For AlGa3O6 (R3), a minimum direct gap of 4.98 eV is wanted, within 0.05 eV. The biaxial strain in the (0001) plane that gives it is found from HSE06@PBE calculations in GPAW. A separate method, PBE, was used earlier to relax the structures. Available settings: -1.5, 0, +1.5 and +3 %. No other settings can be run.

The search is started at +3 %. The result is 4.03 eV. Too low a value was returned by the first run. That run had been made at an extreme setting. For this reason the remaining candidates all lie on one side, and +1.5 % is taken next. The result is 4.43 eV. A straight line through the last two runs reaches the target at about −0.6 %. The nearest available setting is 0 %. It gives 4.80 eV.

The last step went the right way, but not far enough. So −1.5 % is tried, further on. It gives 5.01 eV. The result is close enough to 4.98 eV, and the search is complete. An interpolation between the runs places exactly 4.98 eV at about −1.29 %.

The table below lists each run from the text above. The order is that in which the runs were made.

| strain (%) | minimum direct gap (eV) |
|---|---|
| 3 | 4.03 |
| 1.5 | 4.43 |
| 0 | 4.80 |
| −1.5 | 5.01 |